Which of 10 crystals of space group F-43m that contain antimony has a mean nearest-neighbour distance of 2.85 Å, within 0.03 Å? The mean nearest-neighbour distance is calculated with MACE-MPA-0 in MACE, one candidate at a time.

Candidates with their known mean atomic mass:

```
candidate    mean atomic mass (u)
SrDyCdSbO6                   58.0
KSrNbSbO6                    43.7
SrCaDySbO6                   50.8
Mn2CoSb                      72.6
BaNaCeSbO6                   51.8
InAu4Sb                     170.7
Li2PtSb                      82.7
Li2AuSb                      83.2
BaCaYSbO6                    48.4
CsRbAgSbCl6                  66.1
```

Within crystals of space group F-43m that contain antimony, earlier results suggest that a higher mean atomic mass mostly means a larger mean nearest-neighbour distance. Candidates picked with that in mind.

For InAu4Sb, taken first, the calculated mean nearest-neighbour distance is 2.99 Å.

Since the last result is too high, tried Li2AuSb (a lower mean atomic mass, 83.2 u) and got 2.86 Å.

This crystal meets the target of 2.85 Å. Search ended after two runs.